This entry records a search among 9 crystals of three elements for one with a longitudinal speed of sound of 5.66 km/s, within 0.10 km/s. Candidates are calculated one after another with PET-OMat-S, using UPET. Earlier calculations give the following volume per atom for the candidates:

| candidate | structure | volume per atom (Å³) |
|---|---|---|
| ZrHfC | Pmn2_1 | 16.8 |
| MgHgS2 | P4/mmm | 20.0 |
| GaInN2 | R-3m | 11.4 |
| VMnO4 | Cmmm | 10.0 |
| MgCdF4 | Cmmm | 13.7 |
| BeMoO4 | F-43m | 20.0 |
| Ta2Nb2C3 | I4/mmm | 12.7 |
| Ti3Mo2N5 | R-3m | 9.8 |
| CoNi2Cu | P4mm | 11.0 |

Among crystals of three elements, a larger volume per atom has mostly gone with a lower longitudinal speed of sound in earlier results. The search uses this to pick the next candidate.

1. First, VMnO4 is calculated: 8.35 km/s.
2. This is too high, so a crystal with a larger volume per atom is tried next: ZrHfC, whose volume per atom is 16.8 Å³. It gives 5.58 km/s.

This is the crystal that matches 5.66 km/s, so the search finishes here.